Calculations with rev-vdW-DF2, performed in CP2K, are used to locate the pressure at which La2HfPbO6 (R-3) has a band gap of 2.38 eV, within 0.02 eV. Relaxation of the crystal structures preceded these calculations and was carried out with r2SCAN. Calculations are available only at the following settings: 0, 1.5, 3 and 6 GPa.

At 0 GPa, the starting point, the calculation returns 2.41 eV. With the extreme setting of the first run giving too high a result, every remaining candidate lay on a single side of it. Of these, 1.5 GPa was tried next, and the calculation returned 2.32 eV. The search ended without a match. The target of 2.38 eV falls between the results for the adjacent settings 0 GPa and 1.5 GPa, but both miss it by more than the tolerance allows. The nearest result came from 0 GPa, with 2.41 eV. Interpolating linearly between the two suggests the target would be reached at about 0.5 GPa.